Among 8 crystals of space group I4_1/amd, we look for one whose minimum direct gap comes to 1.448 eV within 0.100 eV, calculating the minimum direct gap with PBEsol in Quantum ESPRESSO for one candidate after another.

Earlier calculations provide the formation energy for every candidate, as collected below.

```
candidate,formation energy (eV/atom)
SrLi4N2,-0.51
HfSnO4,-2.45
ScNO4,-1.48
YPO4,-3.14
BaCu2O2,-1.36
BaAg2O2,-1.15
LiGaO2,-2.03
BaAu2O2,-1.13
```

Earlier results for crystals of space group I4_1/amd show that those with a higher formation energy mostly have a smaller minimum direct gap. This guides the choice among the candidates.

The first candidate is HfSnO4, whose minimum direct gap comes out as 2.546 eV. This is too high, so a crystal with a higher formation energy comes next: LiGaO2, whose formation energy is −2.03 eV/atom. It gives 3.744 eV. The result for LiGaO2 has moved away from the target, against the rule of thumb, so the formation energy cannot be all that counts. The search nevertheless goes on. Since the result exceeds the target, we turn to a higher formation energy and take BaAu2O2, with −1.13 eV/atom, which gives 1.481 eV. With this value inside the tolerance, the crystal in question has been found.